The task for Re (hcp) is to find the thickness of a film with (11-20) faces that brings its work function to 4.557 eV, within 0.010 eV, using r2SCAN+SOC calculations in VASP. Relaxation of the structures was done separately, with PBE, ahead of these runs. Runs can be done at 5.5, 6.9, 8.3 and 9.7 Å only.

At 5.5 Å, the first calculation returns 4.747 eV. With the starting run at the edge of the range and its value too high, all remaining candidates lie on one side. Result for 8.3 Å: 4.550 eV. Close enough to 4.557 eV. Done after two runs.